The aim is to determine at which strain along [001] under uniaxial stress the volume per atom of ZnHgSe2 (Cm) reaches 25.51 Å³, within 0.01 Å³. This is addressed with calculations at the PBEsol level in the unnamed code. Calculations are available only at -1, 0, +1 and +2 %.

The search begins at 0 %, where the result is 25.42 Å³.

Because stretching a crystal usually gives it more volume, a value that is too low points to +1 % as the next setting. This run gives 25.50 Å³. This is within the tolerance of the target, and the search ends here.